Among 10 antimony-doped crystals, one with a change in volume per atom of 4.50 %, within 0.20 %, is sought. The change in volume per atom is calculated for one candidate after another with PBEsol in VASP. For each candidate, the distance to the site's neighbours from earlier calculations is shown in the table.

\begin{tabular}{lrrr}
\hline
candidate & crystal structure & defect & mean distance to neighbours (Å) \\
\hline
In2Ge2O7 & C2/m & Sb-doped, cell of 33 atoms & 1.93 \\
Ga2AsP & R3m & Sb-doped, cell of 28 atoms & 2.57 \\
NiCuAgSn & F-43m & Sb-doped, cell of 32 atoms & 2.66 \\
Mg2SeS & R3m & Sb-doped, cell of 28 atoms & 2.80 \\
CoSi2 & fluorite & Sb-doped, cell of 24 atoms & 2.40 \\
LiNbO3 & R3c & Sb-doped, cell of 40 atoms & 2.25 \\
SrSi2 & P4\_332 & Sb-doped, cell of 24 atoms & 2.67 \\
MgF2 & P4\_2/mnm & Sb-doped, cell of 24 atoms & 2.31 \\
LiGaPb2O6 & P-31m & Sb-doped, cell of 30 atoms & 2.00 \\
InCo3SnS2 & R-3m & Sb-doped, cell of 28 atoms & 2.60 \\
\hline
\end{tabular}

It is known from earlier results for antimony-doped crystals that the change in volume per atom is mostly smaller when the distance to the site's neighbours is larger. The search is directed accordingly. Sb-doped Mg2SeS is calculated first and yields 2.07 %. The value lies below the target. The next candidate, Sb-doped Ga2AsP, has a smaller distance to the site's neighbours (2.57 Å) and yields 1.83 %. For Sb-doped Ga2AsP, the value departs from the target against expectation. Evidently more than the distance to the site's neighbours matters, and further candidates are calculated. As the value is too low, Sb-doped LiNbO3 is calculated next, its distance to the site's neighbours being smaller at 2.25 Å. The result is 4.54 %. This crystal is therefore the one sought, and the search is ended.